**Screening crystals that contain titanium for a given shear modulus**

Which of 12 crystals that contain titanium has a shear modulus of 110 GPa, within 5 GPa? We calculate the shear modulus one candidate at a time with PET-OMAD-S in UPET. Earlier calculations already provide the mean nearest-neighbour distance for every candidate, listed here.

```
candidate     structure  mean nearest-neighbour distance (Å)
Ti3Al6CuPt2        Imm2                                 2.67
TiMo3C4            C2/m                                 2.14
Ti2NCl            P-6m2                                 2.23
TiMoCN             P3m1                                 2.14
Ti2AlW         P4_2/mmc                                 2.50
ZrHf3TiN5          Imm2                                 2.21
Ti2VCN2            P3m1                                 2.07
Ti3Ta3Cu2Ru4      P-3m1                                 2.63
TiAl4W             Amm2                                 2.68
TiCu             P4/nmm                                 2.56
NaTi2PC            P4mm                                 2.24
TiTa2NbRu4         Cmmm                                 2.67
```

Among crystals that contain titanium, a larger mean nearest-neighbour distance has mostly gone with a lower shear modulus in earlier results, and the search uses this as a guide. First, NaTi2PC: the result is 20 GPa. This is too low, so the next candidate has a smaller mean nearest-neighbour distance: Ti2VCN2, with 2.07 Å. It gives 167 GPa. The result exceeds the target. We move to a larger mean nearest-neighbour distance and take ZrHf3TiN5 (2.21 Å), which yields 145 GPa. To bring the value down, the next candidate has a larger mean nearest-neighbour distance. This is Ti2NCl at 2.23 Å, giving 109 GPa. The result is close enough to 110 GPa, and this crystal completes the search.